The question for TiTe (WC type) is at which share of Ti replaced by Hf its volume per atom reaches 21.72 Å³, within 0.10 Å³. We are answering it with PBEsol calculations in the unnamed plane-wave code. We can carry out the calculations at 0, 33.3, 50, 83.3 and 100 %, and at no other settings.

At 100 %, the starting point, the result is 22.68 Å³.

A value that is too high from the very end of the range narrows things down to one side. Our next run therefore used 50 %, and it returned 21.71 Å³.

With that inside the tolerance, we can stop. The search used two runs altogether.